Among 13 crystals of two elements, we look for an effective hole mass of 0.438 mₑ, give or take 0.070 mₑ. The candidates are calculated one after another using LDA in SIESTA. Structural relaxation was done in a separate step with PBEsol, ahead of these calculations.

The table below lists the band gap for every candidate, taken from earlier calculations.

```
candidate     structure  band gap (eV)
Si9Ge                Cm          0.469
BaF2               Pnma          6.883
Li2Te      antifluorite          2.764
Si3Ge                Cm          0.484
Si7Ge3              R3m          0.306
Si3N4            P6_3/m          3.992
AlSb           wurtzite          0.993
HfO2             Pca2_1          4.205
AlP            wurtzite          1.813
SiO2           P4_32_12          5.533
BAs         zinc blende          1.334
Si3Ge2              R3m          0.365
Y2Se3             P-3m1          1.011
```

Among crystals of two elements, a larger band gap has mostly gone with a larger effective hole mass in earlier results, which helps us decide what to try.

The first candidate is BAs, with an effective hole mass of 0.231 mₑ.

We need to go up, so we try a larger band gap: Li2Te at 2.764 eV, which gives 0.457 mₑ.

That meets the target of 0.438 mₑ, and this crystal is the one we were after.